## Finding the pressure that gives Ba2CuAuAs2 (P-6m2) the wanted lattice parameter a

Using VASP with r2SCAN, I searched for the pressure at which the lattice parameter a of Ba2CuAuAs2 (P-6m2) comes to 4.478 Å, within 0.006 Å. For this check, the available settings are 0, 2, 4, 6 and 8 GPa, so the answer has to come from one of those.

First run at 2 GPa: 4.437 Å. The value so far is too low. Since pressure usually shortens the lattice parameters, the next run goes to 0 GPa, which gives 4.475 Å. Good enough. The search ends here, after two runs in total.